The question here is at which strain along [100] under uniaxial stress the volume per atom of Ti2NbAl3Co2 (Pmm2) reaches 14.594 Å³, within 0.005 Å³. I answered it with PET-OMat-S calculations in UPET. I should say that runs are possible at -3.6, -2.4, -1.2 and 0 % and at nothing in between.

I started at 0 %, which gave 14.632 Å³.

The value so far is too high. Since stretching a crystal usually gives it more volume, the next setting belongs on the side that corrects this, so I tried -1.2 %, which gives 14.597 Å³. This result is close enough to 14.594 Å³, so no further runs are needed. The search took two runs in total.